We search 10 crystals of space group P3m1 for a density of 5.453 g/cm³, within 0.080 g/cm³. Each candidate is calculated in turn with PBE in ABINIT 10.8.3. The known mean atomic mass of the candidates is as follows.

\begin{tabular}{lr}
\hline
candidate & mean atomic mass (u) \\
\hline
Ga2SbP & 73 \\
Ga6SbAs2P3 & 65 \\
MgZnO2 & 30 \\
ZnCdO2 & 52 \\
Ga3InN4 & 48 \\
CdHgSeS & 106 \\
Ge3Sn & 84 \\
ZrHf2C2N & 81 \\
ZnHgBiI & 150 \\
ScGa2InN4 & 44 \\
\hline
\end{tabular}

Among crystals of space group P3m1, earlier results link a higher mean atomic mass to a higher density in most cases. This guides the search.

ZnCdO2 is calculated first. It gives 6.007 g/cm³. Too high. The next candidate should have a lower mean atomic mass. Ga3InN4, at 48 u, gives 6.156 g/cm³. This result goes the wrong way. By the rule of thumb, Ga3InN4 should have come closer. Clearly the mean atomic mass is not the only factor. The search continues. Since the result is too high, MgZnO2 comes next. Its mean atomic mass of 30 u is lower. The calculation gives 4.130 g/cm³. A linear estimate from the last two results points to a mean atomic mass near 42 u. The closest remaining candidate is ScGa2InN4 (44 u). Its result is 5.435 g/cm³. This is the crystal that was sought.